Selection by maximum zone-centre phonon frequency without LO shift within a set of crystals of space group I4/mmm that contain oxygen

Using MACE-MPA-0 in MACE, we calculated the maximum zone-centre phonon frequency without LO shift for one candidate at a time in order to find which of 12 crystals of space group I4/mmm that contain oxygen reaches 536 cm⁻¹ within 10 cm⁻¹. The table below gives the volume per atom of every candidate as known from previous calculations.

```
candidate   volume per atom (Å³)
Ag2HgO2                    16.47
La2CoO4                    13.76
PbSb2As2O9                 15.08
Rb2Li2Br2O                 25.33
Ba3Ru2O7                   14.90
Al2SeO2                    12.45
Zr3NbO8                    11.19
Sc2SeO2                    14.90
Ba3Tl2O6                   19.18
Sr4N2O                     21.82
Ti2N2O                     14.48
Ba2HfO4                    17.16
```

Earlier data for crystals of space group I4/mmm that contain oxygen suggest that the volume per atom and the maximum zone-centre phonon frequency without LO shift vary in opposite directions: where the volume per atom is larger, the maximum zone-centre phonon frequency without LO shift is mostly lower. The choice of candidates followed this pattern.

The first candidate, Al2SeO2, gave a maximum zone-centre phonon frequency without LO shift of 655 cm⁻¹. The result lies above the target. The next candidate, Ba2HfO4, has a larger volume per atom (17.16 Å³) and gave 522 cm⁻¹. Fitting a straight line to the last two results suggests a volume per atom of roughly 16.66 Å³. Ag2HgO2, at 16.47 Å³, is the closest of the candidates left and gave 494 cm⁻¹. The calculation for Ag2HgO2 moved the result in the wrong direction, showing that other factors besides the volume per atom play a part. The search went on. To raise the value, a candidate with a smaller volume per atom was selected. Ba3Ru2O7, with 14.90 Å³, gave 508 cm⁻¹. Since the value was too low, La2CoO4 was calculated next, its volume per atom of 13.76 Å³ being smaller. The result was 542 cm⁻¹. As the value lies within the tolerance, this is the crystal sought, found after five runs.